**Selection by density of states near the Fermi level within a set of films that contain titanium**

Among 16 films that contain titanium, the crystal with a density of states near the Fermi level of 1.08 states/eV per atom, within 0.03 states/eV per atom, was searched for by calculating candidates individually with PBE in the unnamed code. For reference, the previously calculated mean nearest-neighbour distance of each candidate is given in the table.

| candidate | crystal structure | film | mean nearest-neighbour distance (Å) |
|---|---|---|---|
| ZrTiSi2(010) | – | 14 Å, Zr at the surface | 2.5229 |
| TiNb3C2N2(11-20) | P-6m2 | 6.1 Å | 2.0587 |
| TiFeB2(100) | Pmn2_1 | 4.5 Å | 1.9638 |
| HfTiN2(001) | Pmmn | 6.2 Å | 2.1171 |
| Ti2CN(110) | P4/mmm | 6.4 Å | 2.0938 |
| Ti2MnCo(110) | P4/mmm | 6.3 Å | 2.5170 |
| TiSe(001) | – | 9 Å, Se at the surface | 2.5383 |
| Hf3Ti2N5(100) | C2/m | 13.6 Å | 2.1233 |
| Ti2Pt2Si3Ge(010) | – | 9 Å, Ge at the surface | 2.4358 |
| TiRe2Mo(110) | Heusler | 6.6 Å | 2.6414 |
| Ti3Al2Mo5(010) | – | 12 Å, Al at the surface | 2.6544 |
| Ti2AlSi(010) | – | 7 Å, Al at the surface | 2.5285 |
| TiMo(010) | Cmmm | 9.3 Å | 2.6762 |
| Ti2N(100) | rutile | 9.9 Å | 2.0531 |
| Zr2Ti2VN5(010) | Immm | 8.8 Å | 2.1122 |
| ZrTi7N4(010) | Amm2 | 7.0 Å | 2.0448 |

The selection relied on a trend seen in earlier results for films that contain titanium, in which a larger mean nearest-neighbour distance usually accompanies a higher density of states near the Fermi level.

1. For the first candidate, TiNb3C2N2(11-20), the calculation gave 0.53 states/eV per atom.
2. Since the value was too low, TiSe(001) was calculated next, its mean nearest-neighbour distance of 2.5383 Å being larger. The result was 1.16 states/eV per atom.
3. Joining the last two results by a straight line gives a mean nearest-neighbour distance of approximately 2.4774 Å for the target. The candidate nearest to this, Ti2MnCo(110) (2.5170 Å), returned 1.07 states/eV per atom.

This crystal thus satisfies the target of 1.08 states/eV per atom and concludes the search.